Using VASP 6.6.1 with G0W0@r2SCAN, the workflow calculates the band gap of 15 crystals of two elements one by one until it finds a value of 6.645 eV, within 0.400 eV. Structural relaxation was carried out earlier with r2SCAN+D3(BJ), and the relaxed structures served as input for these calculations. Each candidate's mean atomic mass is already known and serves as a guide. The values are listed below.

```
candidate	structure	mean atomic mass (u)
InTe	R3m	121.2
WS2	R3m	82.7
AuCl3	P2_1/c	75.8
H11C19	P2_1/c	8.0
PbF4	C2/c	56.6
SiF4	C2/c	20.8
InSe	P6_3mc	96.9
GaSe	P6_3mc	74.3
SnF4	C2/c	38.9
GeF4	C2/c	29.7
RuO4	C2/c	33.0
ZrS2	R-3m	51.8
AlSe	P6_3mc	53.0
MoF6	Pnma	30.0
InSe	R3m	96.9
```

For crystals of two elements, a higher mean atomic mass has mostly been found together with a smaller band gap in earlier results. The search uses this to decide which candidate to calculate next.

The search starts with AuCl3, and the calculation gives 3.150 eV.

This is too low, so the next candidate should have a lower mean atomic mass. The choice is SnF4, whose mean atomic mass is 38.9 u, and it gives 6.674 eV.

This crystal is therefore the one the search was looking for, and the search ends after two runs.